Screening crystals that contain oxygen for a chosen refractive index at 589 nm with excitons

Among 11 crystals that contain oxygen, one with a refractive index at 589 nm with excitons of 2.6 is sought. The tolerance is 0.1. Candidates are calculated one after another with HSE06+BSE in VASP. Before these calculations, all structures were relaxed with r2SCAN.

The candidates and their known mean atomic mass are listed below.

```
candidate	structure	mean atomic mass (u)
YBiO3	P-3m1	69.2
YAgO2	P6_3/mmc	57.2
Mg3ZnGe2O8	R-3m	29.4
VGa3O7	R3m	33.8
Nb2O5	Pmmn	38.0
ScTaO4	P2/c	48.3
GeO2	P3_121	34.9
ScAlO3	R3c	24.0
YTaO4	C2/c	55.6
ZrSnO4	P2_1/c	45.7
CsTaO3	cubic perovskite	72.4
```

Within crystals that contain oxygen, the refractive index at 589 nm with excitons is mostly higher where the mean atomic mass is higher. This rule from earlier results directs the search.

The search starts with ZrSnO4. The result is 2.1. The target is higher than this. A higher mean atomic mass is needed. CsTaO3, with 72.4 u, yields 2.6. The target of 2.6 is reached within the tolerance. This crystal is the answer, found after two runs.